This section determines the biaxial strain in its plane at which LaBr2 (single layer) attains a density of states near the Fermi level of 1.595 states/eV per atom, with a tolerance of 0.008 states/eV per atom. All runs use PBE in FLEUR. Runs are possible at 0, +1, +2 and +4 % and at no other setting.

We begin at 0 %. The result is 1.535 states/eV per atom.
The opening run sat at one end of the range of settings. Its value is too low. This leaves only the settings on one side. The search continues with +1 %, which yields 1.557 states/eV per atom.
By a linear estimate, the target lies at about +2.7 %. The closest setting we can use is +2 %, which gives 1.579 states/eV per atom.
A further step in the same direction is needed. The run at +4 % gives 1.618 states/eV per atom.
Between the neighbouring settings +2 % and +4 %, the result passes the target of 1.595 states/eV per atom. Neither setting comes within the tolerance. The closest value belongs to +2 % and is 1.579 states/eV per atom. An estimate by straight-line interpolation gives about +2.8 % for the target.